Which of 13 crystals that contain iodine has a maximum zone-centre phonon frequency without LO shift of 150.9 cm⁻¹, to within 5.0 cm⁻¹? To answer this, the maximum zone-centre phonon frequency without LO shift is calculated candidate by candidate with PBE+D3(BJ), using CP2K 2026.2. For each candidate, the mean nearest-neighbour distance is already known from previous calculations, as the table shows.

<table>
<tr><th>candidate</th><th>structure</th><th>mean nearest-neighbour distance (Å)</th></tr>
<tr><td>CsPbI3</td><td>cubic perovskite</td><td>3.4321</td></tr>
<tr><td>Cs2Pb2I3Cl3</td><td>P-4m2</td><td>3.1917</td></tr>
<tr><td>Cs2SnI6</td><td>Fm-3m</td><td>3.1860</td></tr>
<tr><td>RbSnIBr2</td><td>P4/mmm</td><td>3.1743</td></tr>
<tr><td>GaCuI4</td><td>P2/m</td><td>2.8267</td></tr>
<tr><td>ZnHgSbI</td><td>P3m1</td><td>2.7411</td></tr>
<tr><td>ZnHgPI</td><td>P3m1</td><td>2.5564</td></tr>
<tr><td>CsRbI2</td><td>P4/mmm</td><td>3.8969</td></tr>
<tr><td>RbKSn2I6</td><td>P4/mmm</td><td>3.3554</td></tr>
<tr><td>RbI</td><td>rock salt</td><td>3.6793</td></tr>
<tr><td>SnPbI4</td><td>P2/m</td><td>3.2221</td></tr>
<tr><td>CsI</td><td>rock salt</td><td>3.8599</td></tr>
<tr><td>ZnHgBiI</td><td>P3m1</td><td>2.7992</td></tr>
</table>

Earlier results for crystals that contain iodine show that those with a larger mean nearest-neighbour distance mostly have a lower maximum zone-centre phonon frequency without LO shift, and this guides the choice of the next candidate. For ZnHgSbI, with which the search opens, the result is 203.4 cm⁻¹. Since the result lies above the target, we turn to a crystal with a larger mean nearest-neighbour distance, namely RbSnIBr2 at 3.1743 Å. It gives 87.1 cm⁻¹. From the last two results on a straight line, the target lies at about 2.9367 Å in mean nearest-neighbour distance. The run on GaCuI4 (2.8267 Å) gives 152.8 cm⁻¹. The crystal therefore matches the target within the tolerance and is the one the search was looking for.